The mean nearest-neighbour distance of CoSi2 (fluorite) as a function of strain along [111] under uniaxial stress

Using PBEsol in VASP 6.6.1, we looked for the strain along [111] under uniaxial stress at which the mean nearest-neighbour distance of CoSi2 (fluorite) comes to 2.3014 Å, allowing a deviation of 0.0004 Å. The available runs are restricted to -1.2, 0, +1.2 and +2.4 %, and intermediate settings were not computed.

Starting at 0 %, we obtain 2.3004 Å. So far the result is too low. Because stretching a crystal usually moves its atoms apart, the search continued with +1.2 % and obtained 2.3013 Å. This is within the tolerance, which ends the search after two runs.